The goal is a density of 11.416 g/cm³ for InNiAu2Sn (P3m1), within 0.030 g/cm³. We change the pressure and calculate the density with PBE, using CP2K 2026.2. You can run the calculation at 0, 1.5, 3 and 4.5 GPa, but at no other setting.

The first run is at 0 GPa. It gives 11.001 g/cm³.

With 1.5 GPa we get 11.207 g/cm³. We chose this setting because the last value was too low and pressure raises the density.

A linear estimate from the last two runs gives about 3.0 GPa. The nearest setting available is 3 GPa. There we get 11.397 g/cm³.

The result is within the tolerance. The search is done.